# Finding the biaxial strain in the (0001) plane that gives Al3GaO6 (R3) a chosen mean nearest-neighbour distance

For Al3GaO6 (R3), we need the biaxial strain in the (0001) plane at which its mean nearest-neighbour distance comes to 1.844 Å within 0.002 Å. We find it with LDA runs in VASP. The available settings are -1.5, -0.75, 0, +0.75 and +1.5 %, and runs are limited to these.

Starting at +1.5 %, the calculation yields 1.876 Å. The value so far is too high. Since stretching a crystal usually moves its atoms apart, the next run uses 0 %, which gives 1.859 Å.

Linearly, the last two runs point to about -1.32 %. Running at -1.5 %, the nearest available, yields 1.843 Å. This lies within the tolerance of the target, so the search ends after three runs.